We look for a crystal among 14 crystals that contain nitrogen with a volume per atom of 10.4 Å³, to within 0.6 Å³. Each candidate is calculated separately, using PBE in VASP 6.6.1. We already have the mean atomic mass for all candidates, as listed here.

```
candidate	structure	mean atomic mass (u)
BeGaN	P4/nmm	31
In2AsN	P-4m2	80
SiCN	Pnma	18
ScAl2N3	P-3m1	23
Si3C3N8	Pm	17
YN	WC type	51
Si4N3	P-43m	22
GaIn3Sb2N2	P4mm	86
La2LuN3	P-3m1	82
Ta2N3	Ia-3	81
Ga4AsN3	Amm2	49
MgTiN	P-6m2	29
Ti2BN3	P-3m1	25
HfN2	fluorite	69
```

Among crystals that contain nitrogen, a higher mean atomic mass has mostly gone with a larger volume per atom in earlier results, and the search uses this to choose the next candidate.

1. The search begins with Ga4AsN3, whose volume per atom is 14.5 Å³.
2. The result is above the target. We move to a crystal with a lower mean atomic mass, MgTiN at 29 u, and obtain 13.6 Å³.
3. That is too high, so the next candidate has a lower mean atomic mass: Si3C3N8, with 17 u. It gives 8.4 Å³.
4. The linear estimate from the last two results is a mean atomic mass of about 22 u. We take Si4N3, the nearest candidate left with 22 u, and obtain 10.3 Å³.

This crystal therefore meets the target of 10.4 Å³, and the search is complete after four runs.